### Finding which of the crystals that contain platinum reach a wanted Fermi velocity

This section asks which of 14 crystals that contain platinum reaches a Fermi velocity of 8.8 ×10⁵ m/s, to within 0.2 ×10⁵ m/s. Candidates are calculated one by one with PBEsol in GPAW 26.7.0.

For each candidate, the volume per atom is available from earlier calculations. The table that follows gives these values.

| candidate | structure | volume per atom (Å³) |
|---|---|---|
| FePd2Pt | Pmmm | 14.160 |
| PtW | P4/mmm | 15.101 |
| MnPt | CsCl type | 14.641 |
| VPt | CsCl type | 14.661 |
| CoNiPdPt | Pmmm | 12.816 |
| Pt2W | Immm | 14.969 |
| MgPt | R-3m | 15.871 |
| Co2NiPt | Cmmm | 11.845 |
| PtTe | R-3m | 22.332 |
| PtBi2 | CdI2 type | 26.303 |
| Zr2AgPt | P4/mmm | 18.790 |
| Mn2PdPt | F-43m | 14.319 |
| Al2CoPt | Heusler | 12.985 |
| AlCuAgPt | F-43m | 14.465 |

Among crystals that contain platinum, a larger volume per atom mostly goes with a higher Fermi velocity, as earlier results show. The search uses this to choose the next candidate.

The first calculation is for PtTe. It yields a Fermi velocity of 8.2 ×10⁵ m/s.

Being below the target, this calls for a candidate with a larger volume per atom. PtBi2, at 26.303 Å³, gives 8.7 ×10⁵ m/s.

The target was 8.8 ×10⁵ m/s, and this result lies within the tolerance. This crystal is therefore the one that was sought.